# Matching a set band gap within a group of sheets that contain niobium

Which of 10 sheets that contain niobium has a band gap of 0.393 eV, within 0.050 eV? The band gap is calculated for one candidate at a time, with r2SCAN+D3(BJ) in the unnamed code. The table lists the candidates with their mean nearest-neighbour distance. The values come from earlier calculations.

| candidate | form | mean nearest-neighbour distance (Å) |
|---|---|---|
| NbReMoS6 | single layer | 2.399 |
| NbWSeS3 | 2 layers | 2.437 |
| TiNbSe | 2 layers | 2.649 |
| NbS2 | 4 layers | 2.473 |
| NbBr2O | 2 layers | 2.223 |
| Nb3ReSe8 | 2 layers | 2.559 |
| Nb2SeS3Br4 | 2 layers | 2.426 |
| Nb2S5 | single layer | 2.256 |
| NbIr2BiS8 | single layer | 2.417 |
| Nb2PdSe2S4 | single layer | 2.427 |

For sheets that contain niobium, earlier results link a larger mean nearest-neighbour distance with a smaller band gap in most cases. The choice of the next candidate followed this rule.

The search begins with Nb2S5, which gives 1.077 eV.

This exceeds the target. NbIr2BiS8 is chosen next, since its mean nearest-neighbour distance of 2.417 Å is larger. The result is 0.381 eV.

The value for NbIr2BiS8 is 0.381 eV, which meets the target of 0.393 eV. Two runs were needed.